### Screening of crystals that contain titanium for a chosen formation energy

This section looks among 12 crystals that contain titanium for one whose formation energy lies within 0.0900 eV/atom of -2.5798 eV/atom. Each candidate was calculated in turn with r2SCAN in GPAW 26.7.0. I list below the mean nearest-neighbour distance of the candidates, as known from earlier calculations.

| candidate | structure | mean nearest-neighbour distance (Å) |
|---|---|---|
| Ti2Cr2C3 | C2/m | 1.9882 |
| Ti2SiGe | Pmmm | 2.6222 |
| HfTiPb2O6 | R3m | 2.0577 |
| Ti2PdPtSi4 | Pm | 2.4384 |
| NaLaTi2O6 | P4/mmm | 2.0858 |
| TiAl3 | Cu3Au type | 2.7977 |
| TiSi2GeO8 | Immm | 1.8164 |
| HfTiN | Cmmm | 2.1355 |
| ZrTiSi2Ge2 | C2 | 2.6385 |
| TiAlWC | P-3m1 | 2.2749 |
| TiNbCN | R3m | 2.1608 |
| ZrHfTi2Se8 | C222 | 2.5707 |

Among crystals that contain titanium, a larger mean nearest-neighbour distance has mostly gone with a higher formation energy in earlier results. This guided the choice of candidates.

A first calculation for TiAl3 gave -0.4159 eV/atom. This is too high, so I turned to a crystal with a smaller mean nearest-neighbour distance: TiNbCN, whose mean nearest-neighbour distance is 2.1608 Å. It gave -1.2464 eV/atom. The value was too high. TiSi2GeO8 has a smaller mean nearest-neighbour distance (1.8164 Å) and gave -2.6102 eV/atom. The calculation for TiSi2GeO8 gave -2.6102 eV/atom, which meets the target of -2.5798 eV/atom.